Notes on biaxial strain in the (001) plane and the target mean nearest-neighbour distance of MgZn5O6 (Cm)

Goal for MgZn5O6 (Cm): find the biaxial strain in the (001) plane that gives a mean nearest-neighbour distance of 1.9851 Å, to within 0.0020 Å. Runs are done in SevenNet 0.13.0 at the SevenNet-0 level. The available settings are -3.6, -2.4, -1.2 and 0 %, and no others can be run.

Beginning with 0 %, the value comes out at 1.9981 Å. So far the value is too high. Known from physics: stretching a crystal usually moves its atoms apart. Next run uses -1.2 % and gives 1.9885 Å.

The last step went the right way but not far enough. Further on, at -2.4 %, the value is 1.9798 Å. Search ends without a match. -2.4 % and -1.2 % are adjacent settings, and 1.9851 Å falls between their results. Neither is within the tolerance. The nearer one is -1.2 %, with 1.9885 Å. Linear interpolation puts the target at about -1.7 %.